We have 8 crystals that contain lutetium to choose from. We want one with a band gap of 1.9 eV, give or take 0.2 eV. Each candidate is calculated in turn with vdW-DF-C09 in SIESTA 5.4.2. Before these calculations, the structures had been relaxed with PBE.

Each candidate comes with a known mean atomic mass, listed here:

\begin{tabular}{lrr}
\hline
candidate & structure & mean atomic mass (u) \\
\hline
LuAuSn & half-Heusler & 164 \\
LaLuAl2O6 & P-3m1 & 46 \\
LuInAu2 & Heusler & 171 \\
NaLuO2 & I4\_1/amd & 57 \\
LuInAg2 & Heusler & 126 \\
LaLuO3 & I4/mcm & 72 \\
La2LuScO6 & Pm & 59 \\
LaLuAl2O6 & Imm2 & 46 \\
\hline
\end{tabular}

We can lean on earlier results for crystals that contain lutetium. In those, crystals with a higher mean atomic mass mostly had a smaller band gap. The choice follows this trend.

First candidate: La2LuScO6. Its band gap is 3.6 eV. We are above the target. So we look for a higher mean atomic mass. LuInAg2, at 126 u, gives 0.0 eV. Too low. The next candidate should have a lower mean atomic mass. We choose LaLuO3, whose mean atomic mass is 72 u, and get 2.2 eV. After three runs, the search stops here without a match. The results so far, read together with the rule that guided the search, put the wanted mean atomic mass between 72 u and 126 u. None of the untried candidates falls in that range. The closest result was for LaLuO3, at 2.2 eV.